# Lattice parameter a of Sb (R-3m) as a function of pressure

This experiment determines, with MS2 in VASP 6.6.1, the pressure at which Sb (R-3m) has a lattice parameter a within 0.005 Å of 4.253 Å. No setting other than 0, 1.5, 3 and 6 GPa can be used in the runs.

At 0 GPa the first result is 4.314 Å. The current result is too high. It is known that pressure usually shortens the lattice parameters, so the search moves to 3 GPa, where the value is 4.255 Å. The value is within the tolerance, which ends the search after two runs.